We used VASP with AM05 to work out which pressure gave SnGeSiC (Cm) a volume per atom of 16.8 Å³, allowing 0.2 Å³ either way. Only the settings 0, 5, 10 and 20 GPa are admissible for the calculations.

We opened with a run at 20 GPa. It returned 14.5 Å³. Since pressure lowers the volume per atom, and our value was too low, we went to 5 GPa next. It came out at 16.9 Å³. This result was close enough to the target of 16.8 Å³, and the search ended after two runs.